# Matching a desired density of states near the Fermi level across crystals of space group Cmmm

The question here is which of 10 crystals of space group Cmmm has a density of states near the Fermi level of 0.68 states/eV per atom, within 0.03 states/eV per atom, with the density of states near the Fermi level calculated for one candidate at a time at the revTPSS level in VASP. Listed below is the known mean atomic mass of each candidate crystal.

```
candidate,mean atomic mass (u)
WMo,139.9
TaAl,104.0
TaW4Mo3,150.5
AlW,105.4
CaGe2,61.8
NbAl,59.9
Ti3TaW4,132.5
AlMo,61.5
TaNb3W4,149.4
PtIr,193.7
```

Earlier results for crystals of space group Cmmm show that those with a higher mean atomic mass mostly have a higher density of states near the Fermi level, and this trend guided the choice of candidates.

The first calculation, for AlMo, returns 0.55 states/eV per atom. Because the last value is too low, CaGe2 is chosen next for its higher mean atomic mass of 61.8 u, yielding 0.40 states/eV per atom. Contrary to the guiding rule, the result for CaGe2 lies further from the target, so factors other than the mean atomic mass also play a part. Since the target is undershot, the next candidate is AlW, whose mean atomic mass is higher at 105.4 u, and it returns 0.44 states/eV per atom. As the result falls short of the target, the search turns to a crystal with a higher mean atomic mass, namely TaNb3W4 (149.4 u), and obtains 0.67 states/eV per atom. This value matches the target of 0.68 states/eV per atom within the tolerance, so this crystal is the one sought.